## Selecting from crystals that contain zinc by effective hole mass

Using VASP 6.6.1 with PBEsol, we go through 9 crystals that contain zinc, one at a time, to find an effective hole mass of 1.20 mₑ within 0.04 mₑ.

For each candidate, the minimum direct gap is known from earlier calculations and appears below.

```json
[
  {"candidate": "SrZnTeSe (R3m)", "minimum direct gap (eV)": 1.187},
  {"candidate": "ZnHgSnTe3 (Cm)", "minimum direct gap (eV)": 0.942},
  {"candidate": "ZnCd6S7 (Cm)", "minimum direct gap (eV)": 1.086},
  {"candidate": "MgZn3Te4 (Pm)", "minimum direct gap (eV)": 1.256},
  {"candidate": "MgZn3Se4 (P3m1)", "minimum direct gap (eV)": 1.393},
  {"candidate": "Zn5SeS4 (I-4m2)", "minimum direct gap (eV)": 1.811},
  {"candidate": "ScZn2Al3O8 (R-3m)", "minimum direct gap (eV)": 3.570},
  {"candidate": "ZnCl2 (Pna2_1)", "minimum direct gap (eV)": 4.011},
  {"candidate": "Mg3ZnO4 (C2/m)", "minimum direct gap (eV)": 3.629}
]
```

We let earlier results for crystals that contain zinc guide the choice. In those, the ones with a larger minimum direct gap mostly have a larger effective hole mass. The first candidate is Zn5SeS4, with an effective hole mass of 0.35 mₑ. With the result below the target, the next choice is ZnCl2, which has a larger minimum direct gap of 4.011 eV. Its result is 1.35 mₑ. Drawing a straight line through the two latest results suggests a minimum direct gap of about 3.681 eV. The closest remaining candidate is Mg3ZnO4 (3.629 eV), which gives 1.19 mₑ. That matches the target of 1.20 mₑ, so this is the crystal we were looking for, found after three runs.